For Co2C (Pnnm), the thickness of a film with (100) faces giving a work function of 4.139 eV, with a tolerance of 0.006 eV, was searched for. The calculations were carried out at the revPBE level using SIESTA 5.4.2. The geometries used were obtained from a preceding relaxation with PBEsol. The accessible settings are restricted to 4.3, 6.4, 8.6 and 10.7 Å, and no runs are possible at any other value.

At 8.6 Å, a value of 4.118 eV was obtained in the first run.

The first value lies below the target. To establish which way to proceed, a second run was carried out at 6.4 Å. The result was 4.139 eV. The target of 4.139 eV is thus met within the tolerance, and the search is ended after two runs.